## Finding the strain along [010] under uniaxial stress that gives Si5GeC4 (Imm2) a chosen mean nearest-neighbour distance

This section describes a search for the strain along [010] under uniaxial stress that brings the mean nearest-neighbour distance of Si5GeC4 (Imm2) to 1.9345 Å, within a tolerance of 0.0006 Å. All runs used PBEsol in GPAW. Only the settings -3, -2, -1 and 0 % are accessible in these calculations.

Starting at 0 %, we obtain 1.9455 Å. Our value is too high. We know that stretching a crystal usually moves its atoms apart, so the next setting to try is −2 %, and it yields 1.9385 Å.

Fitting a straight line to the last two points gives an estimate of about −3.1 %. The next run is at the nearest available setting, −3 %, and gives 1.9342 Å. This is within the tolerance of the target, and the search ends here.